Tuning the volume per atom of DyNbS4 (I-4m2) through the pressure

This study searches for the pressure that brings the volume per atom of DyNbS4 (I-4m2) to 22.410 Å³, to within 0.070 Å³, using PBEsol calculations in VASP. Runs can be performed at 0, 1, 2 and 3 GPa, and at no settings in between.

The search begins at 0 GPa, with a result of 23.378 Å³. At this point the result is too high. It is known that pressure lowers the volume per atom. This points the search toward 1 GPa, where the value is 22.899 Å³. A straight line through the last two runs reaches the target at about 2.0 GPa. The nearest available setting is 2 GPa, which gives 22.363 Å³. The value is close enough to the target, and the search ends after three runs.